The aim is to find, among 9 crystals of four elements, one with an effective electron mass of 0.48 mₑ, within 0.01 mₑ. Candidates are calculated one by one with r2SCAN+rVV10 in VASP 6.6.1. Structure relaxation was done separately, with rev-vdW-DF2, before these calculations. The minimum direct gap of each candidate is known from previous calculations:

```
candidate,minimum direct gap (eV)
Pb4TeSe2S (Pm),0.355
SnBiSbTe4 (P2_1/m),0.386
GeBi2Sb2S7 (P-3m1),0.595
YAlBN3 (Cmcm),1.944
Ge2Sb2Se2S3 (P3m1),0.344
Ge3SnSe3S (R3m),0.387
Sr2TaBiO6 (Pmm2),2.512
Ge2Bi2Te4S (R3m),0.965
AlInBN3 (Cmcm),1.560
```

In earlier results for crystals of four elements, the effective electron mass is mostly larger when the minimum direct gap is larger. This is used to choose the next candidate. For Ge2Sb2Se2S3, the first candidate, the effective electron mass comes out as 0.19 mₑ. To bring the value up, GeBi2Sb2S7 is taken next, with a larger minimum direct gap of 0.595 eV. It gives 0.24 mₑ. Joining the last two results by a straight line, the target corresponds to a minimum direct gap near 1.800 eV. Next is YAlBN3, at 1.944 eV, giving 0.48 mₑ. It matches the target of 0.48 mₑ. Search complete after three runs.